**Finding the biaxial strain in the (001) plane that gives TaNbCo6 (P4/mmm) a chosen density**

For TaNbCo6 (P4/mmm), we search for the biaxial strain in the (001) plane that gives a density of 11.408 g/cm³ within 0.020 g/cm³. The calculations use PBEsol in GPAW. Only the settings -1.6, -0.8, 0, +0.8 and +1.6 % are open to calculation.

A first calculation at 0 % gives 11.225 g/cm³. So far the result is too low, and stretching a crystal usually lowers its density. The search therefore continues with -1.6 % and obtains 11.418 g/cm³. The result meets the target within the tolerance, and the search stops after two runs. By interpolation, we estimate that exactly 11.408 g/cm³ lies at about -1.517 %.